We search 10 crystals that contain hafnium for a band gap of 4.3 eV, within 0.2 eV, calculating one candidate at a time with PBE in VASP 6.6.1. Structural relaxation was done separately, with PBEsol, before these calculations. Each candidate's mean atomic mass is known beforehand and is given here.

```
candidate          mean atomic mass (u)
ZrHfO4 (P4/mmm)                    55.6
HfTiO4 (Pmn2_1)                    48.4
ZrHfO4 (P2_1/m)                    55.6
HfAl2PbO6 (I-42m)                  53.6
CaHf2PbO6 (Pmm2)                   70.0
Ba2HfTiO6 (Pmm2)                   59.7
Zr3HfO8 (P-4m2)                    48.3
ZrHfSi2 (Pmmm)                     81.5
ZrHfCu (I4mm)                     111.1
HfTi3N2 (Amm2)                     58.4
```

Among crystals that contain hafnium, a higher mean atomic mass has mostly gone with a smaller band gap in earlier results, and the search uses this as a guide.

1. We start with CaHf2PbO6, which gives 3.3 eV.
2. The value is too low, so we turn to Ba2HfTiO6, whose mean atomic mass is lower at 59.7 u. Its result is 2.4 eV.
3. Ba2HfTiO6 does not follow the expected trend: its result moved away from the target. Other factors besides the mean atomic mass matter, and further candidates are calculated. Being below the target, this calls for a lower mean atomic mass. Zr3HfO8, at 48.3 u, gives 4.1 eV.

This crystal satisfies the tolerance and is the one looked for, and the search concludes after three runs.